For WS2 (single layer), the strain along a shortest lattice vector under uniaxial stress is varied until the ionisation energy comes to 5.86 eV within 0.01 eV. Method: rSCAN, program: GPAW 26.7.0. Runs are possible only at the following settings: 0, +1.5, +3 and +4.5 %.

The first run is made at 0 %. Result: 5.99 eV. With the first value too high and the first setting already at the edge of the range, all remaining candidates lie on one side. The run at +1.5 % followed, giving 5.94 eV. By a straight line through the two latest results, the target lies at about +3.9 %. The run at +4.5 %, nearest to it, gives 5.86 eV. This meets the target of 5.86 eV within the tolerance. No further runs were made.